Runs with r2SCAN in the unnamed code are used to find a crystal with a phonon-limited resistivity at 300 K of 4.4 μΩ cm, within 0.8 μΩ cm. There are 10 crystals that contain platinum to choose from, and they are calculated one at a time.

The table shows the Drude plasma energy for each candidate. These values were obtained in earlier calculations.

| candidate | structure | Drude plasma energy (eV) |
|---|---|---|
| PdPtTe4 | P-3m1 | 4.4 |
| AgPt5 | P4/mmm | 6.1 |
| LiPt | WC type | 7.1 |
| Ta2Al3Pt | R-3m | 4.0 |
| Al3PtRu2 | P4/mmm | 5.6 |
| PtRu2 | CdI2 type | 8.2 |
| SrGa3Pt | I4mm | 5.6 |
| PtRh2 | Immm | 8.9 |
| LiPt2 | cubic Laves | 5.7 |
| Pt4Mo | I4/m | 4.1 |

The choice of candidates is guided by earlier results. For crystals that contain platinum, those with a higher Drude plasma energy mostly have a lower phonon-limited resistivity at 300 K. The search starts with Ta2Al3Pt. The result is 18.5 μΩ cm. The value is above the target. The next candidate should have a higher Drude plasma energy. LiPt has 7.1 eV, and it gives 4.2 μΩ cm. This is within the tolerance. This crystal is the one sought.